We search 12 crystals of space group I4_1/a for a mean nearest-neighbour distance of 2.011 Å, within 0.007 Å, calculating one candidate at a time with MACE-MPA-0 in MACE.

Each candidate's mean atomic mass is known beforehand and is given here.

| candidate | mean atomic mass (u) |
|---|---|
| YNbO4 | 41.0 |
| CaCu2O4 | 33.0 |
| KTcO4 | 33.3 |
| ZrNb2H4 | 40.2 |
| BaTeO4 | 54.8 |
| ZrSnO4 | 45.7 |
| TaAlO4 | 45.3 |
| HfNbO4 | 55.9 |
| ZrSiO4 | 30.6 |
| CaNi2O4 | 31.6 |
| WAsO4 | 53.8 |
| ZrGeO4 | 38.0 |

Among crystals of space group I4_1/a, a higher mean atomic mass has mostly gone with a larger mean nearest-neighbour distance in earlier results, and the search uses this as a guide.

The search begins with CaCu2O4. Its mean nearest-neighbour distance is 1.940 Å. This is too low, so a crystal with a higher mean atomic mass is next: ZrNb2H4, with a mean atomic mass of 40.2 u. It gives 1.991 Å. A straight line through the last two results puts the target at a mean atomic mass of about 43.0 u. Of the remaining candidates, YNbO4 comes nearest (41.0 u) and gives 1.978 Å. YNbO4 does not follow the expected trend: its result moved away from the target. Other factors besides the mean atomic mass matter, and further candidates are calculated. Being below the target, this calls for a higher mean atomic mass. TaAlO4, at 45.3 u, gives 1.837 Å. Against the rule of thumb, the value for TaAlO4 departs from the target. The mean atomic mass is therefore only a partial guide, and the search continues. Being below the target, this calls for a higher mean atomic mass. BaTeO4, at 54.8 u, gives 2.010 Å. This result lies within the tolerance, so this crystal is the one looked for.